For K4ZnAs2 (R-3m), I searched for the pressure that sets its volume per atom to 34.34 Å³, within 0.10 Å³, using PBEsol in GPAW. The settings available to me were limited to 0, 0.5, 1 and 1.5 GPa.

At 0 GPa, the result is 35.30 Å³. So far the value was too high. It is well established that pressure lowers the volume per atom, so the next setting to try was 0.5 GPa, and it gave 34.34 Å³. Since this is within the tolerance, there was no need for another run.